This search looks for the share of P replaced by As that brings the Young's modulus of AlP (wurtzite) to 117 GPa, within 1 GPa, using PET-OMat-S in UPET. Calculations are available at 0, 33.3, 66.7, 83.3 and 100 % and at no other settings.

A first calculation at 100 % yields 101 GPa. 83.3 % comes next, because the first run, made at an extreme setting, gave too low a value and left settings on one side only. Result: 103 GPa. Right direction, but too short a step. Going further, to 33.3 %, gives 111 GPa. The last step went the right way but not far enough, so the next run is at 0 %, further on. It gives 117 GPa. The run at 0 % gives 117 GPa, which meets the target. Total: four runs.